**A crystal with a chosen band gap among crystals that contain silicon**

Among 9 crystals that contain silicon, we look for a crystal whose band gap equals 1.03 eV within 0.20 eV. Each candidate is calculated in turn with r2SCAN+D3(BJ) in the unnamed code.

Earlier calculations provide the mean nearest-neighbour distance for every candidate, as the following table shows.

| candidate | structure | mean nearest-neighbour distance (Å) |
|---|---|---|
| Si4GeC5 | R3m | 1.89 |
| SiN | Pnnm | 1.74 |
| Lu2Si2O7 | P2_1/m | 1.71 |
| Si3SnO8 | Immm | 1.79 |
| Mg2HfSiO6 | R3 | 1.87 |
| Si2Te3S | Cm | 2.33 |
| SiGeO4 | Cmmm | 1.80 |
| Zn2SiGeSb4 | I-4 | 2.60 |
| TiNbSi3Ge | C2 | 2.55 |

Earlier results for crystals that contain silicon show that those with a larger mean nearest-neighbour distance mostly have a smaller band gap, and this trend guides the choice among the candidates. For SiN, the first candidate, we obtain a band gap of 2.06 eV. Being above the target, this points to a crystal with a larger mean nearest-neighbour distance, and Si4GeC5, at 1.89 Å, yields 2.07 eV. For Si4GeC5, the value departs from the target instead of approaching it, so mean nearest-neighbour distance only partly guides the choice. We proceed with further candidates. Being above the target, this points to a crystal with a larger mean nearest-neighbour distance, and Si2Te3S, at 2.33 Å, yields 0.93 eV. This crystal is the one sought, and the search ends.